Which of 12 crystals that contain niobium has a Debye temperature of 312 K, within 20 K? The Debye temperature is calculated for one candidate at a time, with SevenNet-l3i5 in SevenNet.

Earlier calculations give the volume per atom for every candidate. These values are listed here.

```
candidate    structure  volume per atom (Å³)
Nb8C5             R-3m                  13.6
Sr3MgNb2O9       P-3m1                  13.4
Ta6Nb             C2/m                  18.3
Ta2NbSi9C12       P31m                  11.3
TiNbO4            Imm2                  18.6
NbAlO4          P2_1/c                   9.7
K2NbSbO6         Fm-3m                  13.1
Hf3Nb3Al2C4       P3m1                  14.5
Hf3Nb4C3N4          Cm                  11.6
Li2TaNbSe6         R-3                  21.9
NbCuO3            R-3c                  11.4
Hf2NbVN4          C2/m                  10.8
```

Guide for this search: among crystals that contain niobium, those with a larger volume per atom mostly have a lower Debye temperature. This comes from earlier results. Starting candidate: K2NbSbO6, with 653 K. The value is too high, so the search moves to a larger volume per atom. Li2TaNbSe6 has 21.9 Å³, and its result is 246 K. The result is below the target. TiNbO4 has a smaller volume per atom (18.6 Å³) and is tried next. It gives 334 K. End of search. The volume per atom of the wanted crystal should be between 18.6 Å³ and 21.9 Å³. That estimate rests on the results and on the search rule. No untried candidate falls in this range. The closest result came from TiNbO4: 334 K. Total: three runs.